## Picking out a crystal of wanted band gap from crystals of space group Cm that contain sulfur

Using GPAW with PBE, we calculate the band gap of 11 crystals of space group Cm that contain sulfur one at a time, until one reaches 0.482 eV within 0.060 eV. All crystal structures used here come from an earlier relaxation with r2SCAN. The candidates and their known mean atomic masses are as follows.

```
candidate     mean atomic mass (u)
Mg2ZnCdSe2S2                 56.06
Zn5SeS4                      53.41
Mg3ZnSeS3                    39.18
Cd5PbSe4S2                   95.77
SnPb2Te2S                   136.73
Hg5SeS4                     121.02
Li2AsPS6                     31.21
Ge2TeS                       76.23
Bi2Sb2Te4SeS                128.29
BiSbTe2S                    123.60
Zn6Se5S                      68.27
```

The choice is guided by earlier results for crystals of space group Cm that contain sulfur: where the mean atomic mass is higher, the band gap is mostly smaller. The first candidate is SnPb2Te2S, with a band gap of 0.386 eV. Below target, so we choose a lower mean atomic mass. BiSbTe2S (123.60 u) gives 0.521 eV. That matches the target of 0.482 eV, and the search among crystals stops here.